Screening crystals of four elements for a target effective electron mass

Calculations with LDA in SIESTA 5.4.2 are made one candidate at a time to find which of 13 crystals of four elements has an effective electron mass of 0.39 mₑ, within 0.02 mₑ. Structural relaxation preceded these calculations and was carried out with PBEsol. Values of band gap for all candidates are available from previous calculations:

\begin{tabular}{lr}
\hline
candidate & band gap (eV) \\
\hline
Al3Ga2As4N (I-4m2) & 0.4 \\
Li2BiSbO6 (R3) & 1.6 \\
Li3AgH8N4 (I-4) & 1.8 \\
Ga2AgAuS4 (P222\_1) & 0.5 \\
Al3Ga2SbAs4 (I-4m2) & 0.8 \\
Al5Ga2InN8 (Cm) & 2.9 \\
Hf2SiGeO8 (P-4m2) & 2.6 \\
NaLiAs2Se4 (Cm) & 0.5 \\
Li3Al2GaO6 (C2/m) & 5.1 \\
Rb2CaHfSe4 (C2/m) & 0.8 \\
Ba3Zr2Nb2O12 (R-3m) & 2.0 \\
SiGe3N4O2 (P1) & 3.3 \\
Ba2HfTiO6 (Pmm2) & 2.3 \\
\hline
\end{tabular}

The choice of candidates follows a trend seen in earlier results for crystals of four elements, where a larger band gap mostly goes with a larger effective electron mass.

First, Li3Al2GaO6 is calculated. Its effective electron mass is 0.54 mₑ. This is above the target, so the next candidate has a smaller band gap: Al5Ga2InN8, with a band gap of 2.9 eV. It gives 0.26 mₑ. This is below the target, so the next candidate has a larger band gap: SiGe3N4O2, with a band gap of 3.3 eV. It gives 0.45 mₑ. The search ends without a match. From the results so far and the rule that guided the search, the wanted crystal should have a band gap between 2.9 eV and 3.3 eV, but none of the untried candidates lies in that interval. The closest result was that of SiGe3N4O2, at 0.45 mₑ.